**Tuning the volume per atom of ZrSe2 (Pca2_1) by share of Zr replaced by Hf**

At which share of Zr replaced by Hf does the volume per atom of ZrSe2 (Pca2_1) reach 22.482 Å³, within 0.020 Å³? This is answered here by calculations with WC in SIESTA 5.4.2. For reference, the available settings are 0, 25, 50, 75 and 100 %, and no others.

Starting at 50 %, the calculation gives 22.360 Å³. The value is below the target, and a single run cannot tell the direction, so we try 100 % next. The result is 22.117 Å³.

From the last two runs, a linear estimate gives roughly 25 %. The next run is at 25 %, the nearest available setting, with a result of 22.478 Å³. After three runs, the answer is 25 %, where the value is 22.478 Å³, in agreement with the target of 22.482 Å³.